We look for the share of Si replaced by Sn at which SiGe (zinc blende) has a volume per atom of 21.958 Å³. A deviation of up to 0.300 Å³ is accepted. Each run is an LDA calculation with CP2K. The list of possible settings is fixed: 0, 25, 50, 75 and 100 %. Runs at other settings are not possible.

Run 1 is at 50 % and gives 23.675 Å³.
The result lies above the target. A second run at 100 % should show the direction. It gives 27.257 Å³.
A linear estimate from the last two points puts the target near 26 %. We run 25 %, the closest setting. It gives 22.076 Å³.
This matches 21.958 Å³ within the tolerance. No further runs are needed.